Task: among 9 crystals of space group Cm that contain phosphorus, find one with a longitudinal speed of sound of 6.0 km/s, within 0.1 km/s. Each candidate is calculated in turn with MACE-MPA-0 in MACE.

Earlier calculations provide the mean nearest-neighbour distance. The table shows it for each candidate.

\begin{tabular}{lr}
\hline
candidate & mean nearest-neighbour distance (Å) \\
\hline
Ga4Sb2AsP & 2.4834 \\
Al2Ga2InP5 & 2.3983 \\
Al5GaAs5P & 2.4452 \\
Na4Mg4Sb3P & 2.7983 \\
GaIn2AsP2 & 2.5149 \\
Ta5NbAs2P4 & 2.5266 \\
Al3Ga2As3P2 & 2.4098 \\
Al8In2Sb4AsP5 & 2.4618 \\
AlGa7As7P & 2.4575 \\
\hline
\end{tabular}

Among crystals of space group Cm that contain phosphorus, earlier results link mean nearest-neighbour distance and longitudinal speed of sound. A larger mean nearest-neighbour distance mostly means a lower longitudinal speed of sound. We pick candidates on that basis.

First candidate: Al2Ga2InP5. Result: 6.3 km/s. That is too high. So a crystal with a larger mean nearest-neighbour distance is next: Al5GaAs5P, with 2.4452 Å. It gives 6.0 km/s. This crystal fits. The search stops here.